For 8 films that contain gallium, the question is which one has an electron affinity of 3.717 eV, give or take 0.050 eV. The electron affinity of each candidate is calculated in turn with PBEsol+D3 in SIESTA. The geometries come from an earlier relaxation with PBE.

From earlier calculations, the candidates have the following values of the band gap.

```
candidate         crystal structure    film  band gap (eV)
AlGaO3(11-20)                   R3c   4.9 Å            1.9
AlGa2SbAs2(010)                  Cm   6.3 Å            0.2
Ga2InP3(110)                 Cmc2_1   3.9 Å            2.1
AlGa5N6(10-10)                 P31m  14.4 Å            2.0
AlGa4Sb5(11-20)                 R3m   4.4 Å            1.1
AlGa2AsP2(11-20)               P3m1   4.0 Å            1.9
GaAlSb2(11-20)                  R3m  13.2 Å            0.7
CsGaS2(001)                    C2/c  16.6 Å            2.8
```

Earlier results for films that contain gallium show that those with a larger band gap mostly have a smaller electron affinity. This guides the choice of candidates. For CsGaS2(001), the first candidate, the result is 2.229 eV. Too low. The search turns to AlGa4Sb5(11-20), whose band gap of 1.1 eV is smaller, and finds 3.713 eV. With this result, the search has found its crystal.